The task is to find, among 12 crystals that contain indium, a crystal with a maximum zone-centre phonon frequency without LO shift of 631 cm⁻¹ to within 20 cm⁻¹. Each candidate is calculated in turn with PET-OMat-S+D3(BJ) in UPET 0.3.1.

The bulk modulus of each candidate is known from earlier calculations and is listed in the following table.

| candidate | bulk modulus (GPa) |
|---|---|
| GaIn2As2P (I-4m2) | 61.3 |
| GaIn5P6 (P-4m2) | 67.2 |
| Y2In3N5 (R-3m) | 165.4 |
| Sc2GaIn2N5 (Cm) | 184.6 |
| AlInCu2O4 (R-3m) | 144.9 |
| Al2Ga5InSb8 (Cm) | 50.1 |
| GaIn2Sb3 (Cmc2_1) | 44.3 |
| Sc5GaInN7 (Cm) | 199.6 |
| Ga5InBi3As3 (P3m1) | 48.8 |
| Ga4InSbAs4 (R3m) | 58.8 |
| GaInS2 (P3m1) | 32.6 |
| AlInAs2 (P-4m2) | 63.0 |

Earlier results for crystals that contain indium show that those with a higher bulk modulus mostly have a higher maximum zone-centre phonon frequency without LO shift, and this guided the choice of candidates.

We begin with Al2Ga5InSb8, which gives 318 cm⁻¹.

The result is below the target, so Y2In3N5, with a higher bulk modulus of 165.4 GPa, is calculated next and gives 565 cm⁻¹.

From the last two results, a linear estimate suggests a bulk modulus of about 196.2 GPa. Among the remaining crystals, Sc5GaInN7 (199.6 GPa) lies nearest and gives 644 cm⁻¹.

That places it within the tolerance, and the search concludes after three runs.